At what share of Nb replaced by W does the distance to the site's neighbours of NbO (Pm-3m) reach 2.0581 Å, to within 0.0020 Å? We answer this with calculations using HSE06 in the unnamed plane-wave code. Calculations are possible at 0, 4.17, 8.33 and 16.67 %, but not at any setting in between.

We start at 4.17 %, which gives 2.0671 Å. This is too high. With only one run it is not clear which way to go, so a second run is made at 16.67 %. It gives 2.0574 Å.

The target of 2.0581 Å is met within the tolerance, and the search ends here. By interpolation between the runs, the setting for exactly 2.0581 Å is about 15.77 %.